# Locating a prescribed density within crystals of space group Pmmn

There are 14 crystals of space group Pmmn to choose from. We look for one with a density of 15.5 g/cm³, within 0.5 g/cm³, calculating one candidate at a time with PBE in VASP 6.6.1. The following table gives the known mean atomic mass of each candidate.

```
candidate   mean atomic mass (u)
GePbTeS                    109.9
HfTaN2                      96.9
ZrHfN2                      74.4
InAu3                      176.4
CdZnS2                      60.5
ZnPbTeS                    108.1
CoNiSi4                     38.3
TaNbN2                      75.5
V2S5                        37.5
CoNiIr2Ru4                 113.3
FePd3                       93.8
AgPt                       151.5
Au3Pd                      174.3
ZrTiS4                      44.6
```

Earlier work on crystals of space group Pmmn shows a common tendency. Those with the higher mean atomic mass mostly also have the higher density. The next candidate is chosen with this in mind.

The first candidate is HfTaN2. Its density comes out as 14.4 g/cm³. The value lies below the target. A higher mean atomic mass is called for, and ZnPbTeS, at 108.1 u, gives 6.8 g/cm³. For ZnPbTeS, the value moved the wrong way. So the mean atomic mass does not decide the matter alone. The search proceeds. The next candidate, Au3Pd, has a higher mean atomic mass of 174.3 u, since the last result was too low. It gives 16.8 g/cm³. Too high a result points to a crystal with a lower mean atomic mass. The choice is AgPt, with 151.5 u. It yields 15.2 g/cm³. With this result the target is met within the tolerance. This crystal is the answer, and the search took four runs.